I looked for the strain along [1-100] under uniaxial stress at which Si2Ge (P-3m1) has a density of 3.393 g/cm³, within 0.005 g/cm³. The runs used PBEsol in VASP. We can only run it at -2.4, -1.2, 0, +1.2 and +2.4 %.

I began with a run at -2.4 %. It came out at 3.466 g/cm³. So far the value is too high. Since stretching a crystal usually lowers its density, the next setting should be 0 %. It gives 3.419 g/cm³.

Drawing a straight line through the last two points gives about +1.3 %. The closest I could run was +1.2 %, which gave 3.395 g/cm³. This lies within the tolerance of the target. The search took three runs.